The search covers 14 single layers, looking for an electron affinity of 1.63 eV within 0.04 eV, and each candidate is calculated individually with PBE+D3(BJ) in VASP. The geometries used here come from an earlier relaxation with PBE.

Earlier calculations already give the band gap for every candidate, as listed here:

| candidate | band gap (eV) |
|---|---|
| InAgI2 | 2.1 |
| Sb2S3 | 1.2 |
| Bi2Se2O | 1.0 |
| Bi2S3 | 1.4 |
| BaSn2PbF8 | 4.4 |
| In4Te2SeS | 1.3 |
| SiP | 1.9 |
| SiAs | 1.7 |
| CuAgI2 | 1.7 |
| GeSn2Se6 | 0.4 |
| GaIn3Te2SeS | 1.3 |
| Ga2In2Te2SeS | 1.2 |
| Bi2S2O | 1.0 |
| Si3AsP2 | 1.7 |

Earlier results for single layers show that those with a larger band gap mostly have a smaller electron affinity, which helps guide the choice of the next candidate.

The search begins with GaIn3Te2SeS, for which the electron affinity is 4.40 eV. The result is too high, so a crystal whose band gap is larger comes next. That is BaSn2PbF8 (4.4 eV), which gives 1.65 eV. This crystal fits the requirement, so no further candidates need to be checked.